Adjustment of biaxial strain in the (0001) plane to reach a prescribed elastic constant C11 for InAlN2 (R3m)

Sought is the biaxial strain in the (0001) plane at which InAlN2 (R3m) has an elastic constant C11 of 278.78 GPa, within 4.00 GPa. Calculations with PBEsol in Quantum ESPRESSO are used. Runs are restricted to -3, -1.5, 0, +1.5 and +3 %, and no other settings can be used.

The calculation at +3 % yields 240.08 GPa. A result below the target was obtained at the very first setting, which lay at one end of the range. Only one direction was therefore left open, and +1.5 % was run next, giving 258.87 GPa. From a straight line through the last two results, the target is expected at about −0.1 %. The run at 0 %, the nearest possible, gives 277.48 GPa. Since the target is reached within the tolerance, the search is complete.